The question is which biaxial strain in the (001) plane brings the mean nearest-neighbour distance of ZrHfTa2Se8 (P2/m) to 2.6314 Å, with a tolerance of 0.0010 Å. It is answered with rev-vdW-DF2 calculations in Quantum ESPRESSO. Only the following settings can be computed: 0, +1.5, +3 and +4.5 %.

The first run, at 0 %, gives 2.6219 Å. The value so far is too low. Since stretching a crystal usually moves its atoms apart, the next setting is +3 %, which gives 2.6400 Å. The last two runs define a straight line that meets the target at about +1.6 %. Running at the nearest available setting, +1.5 %, gives 2.6308 Å. This run is within the tolerance. No further settings are tried.